## Determining the biaxial strain in the (0001) plane needed for a given density of InAu4Bi (R3)

Our question concerns InAu4Bi (R3): for which biaxial strain in the (0001) plane is its density equal to 15.53 g/cm³, within a tolerance of 0.03 g/cm³? We answer it by calculation, using GPAW with PBEsol. In the present case, a calculation can be run at -4.5, -3, -1.5 and 0 % only.

The first run, at 0 %, gives 15.13 g/cm³. Our result is too low, and we use what is known to decide the next step. As stretching a crystal usually lowers its density, the appropriate setting is -1.5 %. With it we obtain 15.31 g/cm³. Assuming a straight line through the two most recent points, we expect the target at about -3.3 %. The run at -3 %, the nearest available setting, gives 15.52 g/cm³. This lies within the tolerance, and we stop the search at this point.